The biaxial strain in the (010) plane required for a target density in ZnBe10CdO12 (P1)

A series of PBE calculations with VASP was used to identify the biaxial strain in the (010) plane at which the density of ZnBe10CdO12 (P1) comes to 3.775 g/cm³, within 0.007 g/cm³. Calculations are available only at the following settings: 0, +1, +2 and +3 %.

An initial calculation at 0 % yields 3.922 g/cm³. It is known that stretching a crystal usually lowers its density. As the value so far was too high, the search moved to +1 %, where the result was 3.873 g/cm³. Drawing a straight line through the two most recent runs gives an estimate of about +3.0 %. The nearest setting available is +3 %, which yields 3.778 g/cm³. The result is within the tolerance, so no further runs were required.

The following table gathers the runs described above, arranged in the order in which they were made.

```
strain (%)  density (g/cm³)
0                     3.922
1                     3.873
3                     3.778
```